Finding the biaxial strain in its plane that gives GeBiSbTe4 (single layer) a chosen film height

Calculations with PET-MAD-S 1.6 in UPET are used to find the biaxial strain in its plane at which the film height of GeBiSbTe4 (single layer) comes to 10.92 Å, within 0.02 Å. For this question the available settings are 0, +1, +2 and +3 %. No other values can be computed.

The first run, at 0 %, gives 11.26 Å. The first run used a setting at one end of the available range, and its result was too high. Only settings on one side of it remain, so the next run uses +1 %, which gives 11.14 Å.

A straight line through the last two runs reaches the target at about +2.8 %. The nearest available setting is +3 %, which gives 10.91 Å. This meets the target of 10.92 Å within the tolerance, and no further runs are needed.